Among 14 crystals of two elements, one is sought whose density equals 4.20 g/cm³ to within 0.30 g/cm³. Candidates are calculated one by one with PBEsol in SIESTA 5.4.2.

Known values of mean atomic mass for the candidates are listed below.

```
candidate	structure	mean atomic mass (u)
La2Bi	I4/mmm	162.3
SrIn	CsCl type	101.2
ZrTa4	I4/m	163.0
LiAg7	Fm-3m	95.3
TiGe	R-3m	60.2
BaSi2	CdI2 type	64.5
LaAg3	Fm-3m	115.6
BaSi	Cmcm	82.7
Sn4Pb	I-4m2	136.4
SiO2	C2	20.0
Si5Pb	P3m1	57.9
MgH2	rutile	8.8
GaSe	rock salt	74.3
ZnAg3	R-3m	97.2
```

Among crystals of two elements, a higher mean atomic mass has mostly gone with a higher density in earlier results. The choice of candidates follows this.

Starting with SrIn, the result is 5.16 g/cm³.

Since the value is too high, the search moves to a lower mean atomic mass. BaSi, with 82.7 u, gives 4.53 g/cm³.

Joining the last two results by a straight line gives a mean atomic mass of about 73.0 u for the target. GaSe, whose mean atomic mass is 74.3 u, is the nearest remaining choice and gives 5.98 g/cm³.

The result for GaSe moved away from the target, against the rule of thumb. The mean atomic mass is evidently not all that counts. The search continues. To bring the value down, a candidate with a lower mean atomic mass is taken: Si5Pb, at 57.9 u. The result is 4.17 g/cm³.

This crystal fulfils the condition. The search ends after four runs.